Let's find, for Au4Mo (C2/m), the biaxial strain in the (010) plane at which the volume per atom is 16.809 Å³, allowing 0.010 Å³ either way. The calculations are done with PBEsol in VASP. The runs available to us cover -1, 0, +1 and +2 %, and nothing in between.

First we try 0 %, which gives 16.661 Å³.

With the value too low, and given that stretching a crystal usually gives it more volume, the next setting to try is +1 %. It gives 16.740 Å³.

If the change were linear, the target would be at about +1.9 %. Nearest to that is +2 %, and the run there gives 16.802 Å³.

Here the result is inside the tolerance, and the search is done after three runs.

Putting it all together, this table has each run in sequence, first to last.

| strain (%) | volume per atom (Å³) |
|---|---|
| 0 | 16.661 |
| 1 | 16.740 |
| 2 | 16.802 |